## Search among crystals of three elements for a given effective hole mass

Task: among 12 crystals of three elements, find one with an effective hole mass of 1.41 mₑ (tolerance 0.08 mₑ). Method: PBEsol, in VASP 6.6.1, one candidate per run.

Minimum direct gap of the candidates, from earlier calculations:

```
candidate  structure  minimum direct gap (eV)
AlAgTe2        I-42d                     1.10
YGaP2           P3m1                     1.11
Ga3AlN4         Amm2                     2.20
TeSeO6           R-3                     1.11
Zn5Te4Se       I-4m2                     1.09
Sr2PbO4       I4/mmm                     1.80
CaCrO4      I4_1/amd                     2.23
CdSiP2         P-4m2                     0.47
GaAlSb2       Pmc2_1                     0.44
Al5B2P7          R3m                     1.14
GeSnO4        Pmn2_1                     0.97
PdPtAs4          P-1                     0.63
```

Among crystals of three elements, a larger minimum direct gap has mostly gone with a larger effective hole mass in earlier results. The choice of candidate follows this trend.

First, CdSiP2. Result: 0.21 mₑ. Too low, so a crystal with a larger minimum direct gap is next: GeSnO4, with minimum direct gap 0.97 eV. It gives 1.43 mₑ. The result matches the target 1.41 mₑ, so this is the crystal looked for. The search stops after two runs.